Which of 16 crystals of space group I-4 has an effective electron mass of 0.715 mₑ, within 0.050 mₑ? Candidates are calculated one at a time, using PBEsol in Quantum ESPRESSO. The table lists the band gap for each candidate. The values come from earlier calculations.

```
candidate,band gap (eV)
BaSrHfTiO6,2.6
VBS4,0.5
Al2CuAgSe4,0.9
HfZnCu2S4,1.3
AlIn4SbP4,0.8
Ga2CdS4,2.2
Al2CdSe4,2.0
Mg2SiGeP4,1.3
CsLaAu4O8,1.3
AlGa4Sb5,0.3
GaInCu2S4,0.4
HfZn4SiO8,2.4
MgGa2GeN4,2.0
GaCu2BSe4,0.9
ZnAgPO4,1.5
LaYV2O8,2.8
```

Earlier results cover crystals of space group I-4. In these, the effective electron mass is mostly larger where the band gap is larger. The search uses this as a guide.

Candidate one is Al2CdSe4. Result: 0.178 mₑ.

The result falls short of the target. So the search moves to a larger band gap, picking LaYV2O8 (2.8 eV). The result is 1.981 mₑ.

Linear estimate for the band gap: about 2.2 eV. Nearest remaining candidate: Ga2CdS4, at 2.2 eV. Result: 0.209 mₑ.

A straight line through the last two results puts the target at a band gap of about 2.4 eV. Of the remaining candidates, HfZn4SiO8 comes nearest, at 2.4 eV. It gives 0.334 mₑ.

The result is too low. Next is BaSrHfTiO6, with a larger band gap (2.6 eV). It gives 0.667 mₑ.

The result matches 0.715 mₑ. This crystal is the answer.